### Selecting from crystals that contain vanadium a crystal of given density of states near the Fermi level

The question is which of 15 crystals that contain vanadium has a density of states near the Fermi level of 0.87 states/eV per atom, to within 0.06 states/eV per atom. The density of states near the Fermi level is calculated for one candidate at a time with the unnamed plane-wave code at the PBE level. For each candidate the mean nearest-neighbour distance has been computed before, and the results are set out here.

```json
[
  {"candidate": "NbVN2", "structure": "P4/mmm", "mean nearest-neighbour distance (Å)": 2.1428},
  {"candidate": "VSiGe", "structure": "F222", "mean nearest-neighbour distance (Å)": 2.5225},
  {"candidate": "ZrV2", "structure": "cubic Laves", "mean nearest-neighbour distance (Å)": 2.7490},
  {"candidate": "VWO5", "structure": "Amm2", "mean nearest-neighbour distance (Å)": 1.8788},
  {"candidate": "SrCaVO4", "structure": "I4mm", "mean nearest-neighbour distance (Å)": 2.0650},
  {"candidate": "VMoN2", "structure": "P6_3/mmc", "mean nearest-neighbour distance (Å)": 2.0936},
  {"candidate": "ScTa2V", "structure": "Pmm2", "mean nearest-neighbour distance (Å)": 2.8152},
  {"candidate": "V3Au", "structure": "Pm-3n", "mean nearest-neighbour distance (Å)": 2.5070},
  {"candidate": "Sc2VN3", "structure": "P-3m1", "mean nearest-neighbour distance (Å)": 2.1637},
  {"candidate": "CaMgV2P4", "structure": "P4/mmm", "mean nearest-neighbour distance (Å)": 2.5680},
  {"candidate": "VSi", "structure": "Cmmm", "mean nearest-neighbour distance (Å)": 2.4824},
  {"candidate": "V2MoN3", "structure": "Immm", "mean nearest-neighbour distance (Å)": 2.0660},
  {"candidate": "LaYV2O6", "structure": "P4/mmm", "mean nearest-neighbour distance (Å)": 2.0791},
  {"candidate": "SrVZnO4", "structure": "I4mm", "mean nearest-neighbour distance (Å)": 1.9301},
  {"candidate": "VCo2Si", "structure": "Heusler", "mean nearest-neighbour distance (Å)": 2.4565}
]
```

The choice is guided by earlier results for crystals that contain vanadium, in which the density of states near the Fermi level is mostly higher where the mean nearest-neighbour distance is larger. Starting with SrCaVO4, one obtains a density of states near the Fermi level of 0.32 states/eV per atom. This is too low, so a crystal with a larger mean nearest-neighbour distance is taken next: VCo2Si, whose mean nearest-neighbour distance is 2.4565 Å. It gives 0.85 states/eV per atom. After two runs, VCo2Si is found to meet the target of 0.87 states/eV per atom, with 0.85 states/eV per atom.